### Thickness of a film with (100) faces as a handle on the density of states near the Fermi level of YScSb (P4/nmm)

What we want is the thickness of a film with (100) faces at which YScSb (P4/nmm) has a density of states near the Fermi level of 1.26 states/eV per atom, give or take 0.02 states/eV per atom. To find it, we run r2SCAN calculations in VASP. Our options for the calculation are 4.3, 6.4, 8.6 and 10.7 Å. Any answer has to be one of these.

We start at 4.3 Å and get 1.44 states/eV per atom. Look at where we started: an end of the range, and the value was already too high. Only one direction is left, so we go to 6.4 Å, which gives 1.27 states/eV per atom. Close enough to 1.26 states/eV per atom, and the search ends after two runs.